# Biaxial strain in the (001) plane needed for a given in-plane stress in FeN (zinc blende)

This search looks for the biaxial strain in the (001) plane at which the in-plane stress of FeN (zinc blende) comes to -5.098 GPa, to within 0.500 GPa. PBE calculations, run in GPAW 26.7.0. The available settings are -2.4, -1.2, +1.2 and +2.4 %, and no others can be run.

Starting at +1.2 %: 2.893 GPa. Current result: too high. Because more stretching needs more tensile stress, -1.2 % is the setting to try next. The run gives -2.564 GPa. Straight-line estimate: -2.3 %. Next run at -2.4 %, the nearest available, returns -4.833 GPa. The target is met within tolerance after three runs. No further runs.